A target longitudinal speed of sound among crystals that contain antimony

We are looking among 12 crystals that contain antimony for one with a longitudinal speed of sound of 4.55 km/s, give or take 0.10 km/s. Each candidate is calculated separately with SevenNet-l3i5 in SevenNet 0.13.0.

We already have the mean nearest-neighbour distance for all candidates from earlier calculations. Here they are.

\begin{tabular}{lr}
\hline
candidate & mean nearest-neighbour distance (Å) \\
\hline
In3SbAs2 (P3m1) & 2.710 \\
Al2Ga2InSb5 (C2) & 2.706 \\
Cu5Ag7Sn3Sb (Pmm2) & 2.802 \\
CsLaSb2O7 (P4/mmm) & 2.154 \\
In3Sb2P (Pmm2) & 2.722 \\
AlSb3As4 (Pmm2) & 2.641 \\
Ga4SbP3 (Amm2) & 2.416 \\
BaNa4SrCd2Sb4 (Pm) & 3.131 \\
CuPtSb (half-Heusler) & 2.647 \\
Al4SbP3 (Amm2) & 2.419 \\
GaHgSbSe (R3m) & 2.598 \\
Na3TaSb2O9 (P-3m1) & 2.142 \\
\hline
\end{tabular}

The choice follows a trend seen for crystals that contain antimony. Earlier results show that a larger mean nearest-neighbour distance mostly comes with a lower longitudinal speed of sound.

We start with In3SbAs2: 3.52 km/s. Since that is too low, we choose GaHgSbSe, with a smaller mean nearest-neighbour distance of 2.598 Å, and obtain 2.90 km/s. Against the rule of thumb, GaHgSbSe landed further from the target. The mean nearest-neighbour distance clearly is not the whole story, so we keep going. Since that is too low, we choose CsLaSb2O7, with a smaller mean nearest-neighbour distance of 2.154 Å, and obtain 4.61 km/s. This is the crystal we were after, found after three runs.